The minimum direct gap of 9 crystals of space group R3m that contain arsenic is calculated one candidate at a time, with PBEsol in VASP, until one reaches 0.7 eV within 0.1 eV. The volume per atom of each candidate, known from earlier calculations, is listed below.

```
candidate     volume per atom (Å³)
Al5SbAs4                     24.13
Al5SbAs2P2                   23.07
Al5Ga2Sb2As5                 24.48
Al2AsP                       21.66
B2AsP                        12.58
Al3In2AsP4                   22.83
Al5Sb4As                     28.03
Al4As3P                      22.29
AlGa6As3P4                   21.22
```

For crystals of space group R3m that contain arsenic, earlier results link a larger volume per atom to a smaller minimum direct gap in most cases. The choice follows this rule.

The first candidate is Al5Ga2Sb2As5, with a minimum direct gap of 0.4 eV.

The value falls short of the target, so the next candidate has a smaller volume per atom. Al5SbAs2P2, at 23.07 Å³, gives 0.7 eV.

This meets the target within the tolerance, so the search ends here with this crystal.